Target: a mean nearest-neighbour distance of 2.107 Å for GaIn5As6 (Cm), within 0.020 Å. The setting varied is share of As replaced by N, and the mean nearest-neighbour distance is calculated with PBE using VASP. Runs are available only at 0, 33.3, 66.7, 83.3 and 100 %.

The first run, at 66.7 %, gives 2.193 Å. Since the value is too high and the direction is not yet known, a second run was made at 33.3 %. It gives 2.286 Å. Drawing a straight line through the last two results puts the target near 98 %. At 100 %, the nearest setting available, the result is 2.093 Å. With 2.093 Å at 100 %, the target is reached in three runs.